The target is a band gap of 1.304 eV for ZrHfSe2S2 (single layer), within 0.040 eV. We calculate with GLLB-SC in GPAW to locate the biaxial strain in its plane that gives it. A relaxation with PBEsol precedes these calculations and fixes the structures. Runs are available at -2, -1, 0, +1 and +2 % and at no other setting.

A first calculation at 0 % gives 1.490 eV. This is too high, and one run does not show which way to go, so we try −1 % next. It gives 1.289 eV. This is within the tolerance, so the search ends.